We look among 9 crystals that contain tin for one with a minimum direct gap of 4.501 eV, within 0.100 eV. Each candidate is calculated separately with G0W0@PBE in VASP 6.6.1. Before the calculations, all structures were relaxed with a different method, PBE.

As a guide we use the mean atomic mass, known for all candidates and listed below.

| candidate | structure | mean atomic mass (u) |
|---|---|---|
| Rb2SnBr6 | Fm-3m | 85 |
| Si3SnO8 | P2/m | 28 |
| HfSnO4 | Pnc2 | 60 |
| SnSiO4 | C2 | 35 |
| MgSnO3 | R-3 | 38 |
| HfSn3O8 | P-4m2 | 55 |
| SiSnC2 | P-4m2 | 43 |
| Sr2SnO4 | I4/mmm | 51 |
| Si2Ge3Sn | I-4m2 | 65 |

In earlier work on crystals that contain tin, crystals with a higher mean atomic mass mostly had a smaller minimum direct gap. We rely on this trend, within crystals that contain tin, to pick the next candidate.

1. Starting with SnSiO4, we find a minimum direct gap of 4.851 eV.
2. The value exceeds the target. Next is MgSnO3, with a higher mean atomic mass, namely 38 u. The calculation gives 4.418 eV.

The search ends here, since this is the crystal we wanted.